# Selecting a crystal by formation energy from crystals of four elements

Which of 12 crystals of four elements has a formation energy of -3.02 eV/atom, within 0.08 eV/atom? The formation energy is calculated with PBEsol in VASP 6.6.1, one candidate at a time.

The volume per atom of each candidate is known from earlier calculations and is listed below.

```
candidate            volume per atom (Å³)
Al3In3AsP5 (Cm)                     23.18
CsVCuN2 (P-4m2)                     16.67
TiTa2MoSi4 (Pmm2)                   15.09
Co2PtRuSi8 (P4/mmm)                 13.83
GaGeSbS4 (I-4m2)                    20.68
Al2GaIn2Sb5 (Cm)                    31.18
Zr2TiNbN2 (Amm2)                    14.18
LaNiPS (P4/nmm)                     18.10
HfTaMoSi6 (P2)                      14.40
NaLaSn2O6 (I-42m)                   12.88
LaTiAl2O6 (I-42m)                    9.95
SrSn2PbSe6 (P4/mmm)                 28.58
```

The search is guided by a trend seen in earlier results for crystals of four elements: where the volume per atom is larger, the formation energy is mostly higher as well. For the first candidate, NaLaSn2O6, the formation energy comes out as -2.20 eV/atom. Too high, so the search moves to a smaller volume per atom. The choice is LaTiAl2O6, with 9.95 Å³, which gives -3.06 eV/atom. At -3.06 eV/atom, LaTiAl2O6 reaches the target of -3.02 eV/atom, after two runs.